We are looking among 8 crystals of space group P6/mmm for one with a density of 2.688 g/cm³, to within 0.300 g/cm³. Each candidate is calculated separately with BLYP in the unnamed plane-wave code.

Below is the mean atomic mass of each candidate, known before the search starts.

```
candidate  mean atomic mass (u)
K                            39
Ru                          101
Cr                           52
Rh                          103
Hf                          178
Ti                           48
HfB2                         67
Zn                           65
```

Earlier results tell us that for crystals of space group P6/mmm, the density is mostly higher when the mean atomic mass is higher. That guides the choice here. First up is Ru, with a result of 11.337 g/cm³. Too high. The next candidate is K, with a lower mean atomic mass of 39 u, and it gives 0.848 g/cm³. That is too low, so next we take a crystal with a higher mean atomic mass: Zn, whose mean atomic mass is 65 u. It gives 6.144 g/cm³. From the two latest results, a straight line gives a mean atomic mass of roughly 48 u. Among those left, Ti is nearest with 48 u, and its result is 4.532 g/cm³. End of search, four runs in total. To reach 2.688 g/cm³, the crystal would need a mean atomic mass between 39 u and 48 u, as both the results and the search rule indicate. None of the remaining untried candidates lies there. The closest value we obtained was 0.848 g/cm³, for K.